Among 13 crystals that contain aluminium, one with a longitudinal speed of sound within 0.10 km/s of 7.46 km/s is sought. Calculations are performed with PET-OMat-S in UPET for a single candidate at a time.

The mean atomic mass of each candidate is already known and is listed below.

| candidate | structure | mean atomic mass (u) |
|---|---|---|
| Al3SbAs2 | P3m1 | 59 |
| AlB3PN3 | Cm | 17 |
| Al5CoNi3Ru | Amm2 | 47 |
| AlGaTl4Sb6 | Pm | 137 |
| AlGa2As3 | P3m1 | 65 |
| AlIn5As3P3 | Cm | 77 |
| TiNbAl3NiRu4 | Amm2 | 68 |
| AlGa2SbAs2 | I-4m2 | 73 |
| Al6CoRh2Ru3 | Cmmm | 61 |
| Al2Ga3InN6 | Cm | 38 |
| AlCuRh | Pmmm | 64 |
| Sc3Al3Ga2Ir | P-62m | 61 |
| Al4As3P | Cm | 45 |

In earlier results for crystals that contain aluminium, the crystals with a higher mean atomic mass mostly have a lower longitudinal speed of sound. The search makes use of this. The first calculation, for Al3SbAs2, gives 5.24 km/s. As the result falls short of the target, the next candidate should have a lower mean atomic mass. AlB3PN3, at 17 u, is chosen and yields 9.98 km/s. Drawing a straight line through the two most recent results, one expects the target at a mean atomic mass of roughly 39 u. Among those left, Al2Ga3InN6 (38 u) is nearest, and its result is 7.46 km/s. It is thus the crystal that was sought, and the search ends here.